At which biaxial strain in the (001) plane would the in-plane stress of Nb2CrWN4 (Amm2) come to -7.9 GPa, within 1.0 GPa? This was determined by PBEsol calculations in VASP 6.6.1. The workflow allowed runs at -2, -1, +1 and +2 % and at no other settings.

A first calculation was made at -2 %. The result was -16.1 GPa. At this point the result was too low. It is known that more stretching needs more tensile stress. The search therefore moved to +1 %, which gave 7.2 GPa. The last two runs, joined by a straight line, pointed to about -0.9 %. At -1 %, the closest available setting, the result was -7.8 GPa. The result lay close enough to the target of -7.9 GPa, so the search stopped here.